# Searching among crystals that contain sulfur for a chosen elastic constant C33

Here we search among 13 crystals that contain sulfur for a crystal with an elastic constant C33 of 78.85 GPa, give or take 2.00 GPa. Each candidate is calculated separately with Stillinger-Weber in LAMMPS. Earlier calculations have already provided the mean nearest-neighbour distance for every candidate, as shown in the table below.

```
candidate           mean nearest-neighbour distance (Å)
ZnCd2HgS4 (P3m1)                                   2.45
CdHg3TeS3 (P3m1)                                   2.56
Hg4Se3S (P-4m2)                                    2.60
Cd7HgTe2S6 (P3m1)                                  2.56
Hg3Te2S (I-4m2)                                    2.68
Hg5TeS4 (I-4m2)                                    2.57
Cd5Se2S3 (I-4m2)                                   2.56
Cd6SeS5 (P-4m2)                                    2.54
Cd5HgSe3S3 (P3m1)                                  2.56
Cd4HgS5 (P3m1)                                     2.53
Hg3TeS2 (I-4m2)                                    2.59
Zn2HgS3 (P3m1)                                     2.38
Hg5TeSe2S2 (I-4m2)                                 2.61
```

Earlier work on crystals that contain sulfur shows a trend that helps here, since a larger mean nearest-neighbour distance tends to come with a lower elastic constant C33. Following this trend, we can pick the next candidate more sensibly.

1. A first calculation for Hg4Se3S gives 75.13 GPa.
2. The result is too low. Following our rule, we turn to Hg3TeS2, which has a smaller mean nearest-neighbour distance of 2.59 Å, and obtain 77.48 GPa.

This crystal therefore meets the target of 78.85 GPa within the tolerance, and the search stops after two runs.